**Setting the volume per atom of SrPb3 (Cu3Au type) by varying the share of Sr replaced by Ca**

Calculations with PBE in Quantum ESPRESSO are used to find the share of Sr replaced by Ca at which the volume per atom of SrPb3 (Cu3Au type) equals 32.327 Å³ within 0.090 Å³. Only the settings 0, 25, 50, 75 and 100 % are available for calculation, and no values in between can be run.

Starting at 25 %, the result is 31.857 Å³.

Since the result is too low and a single run says nothing about direction, 0 % is tried next. The result is 32.273 Å³. Since the result is within the tolerance, the search ends.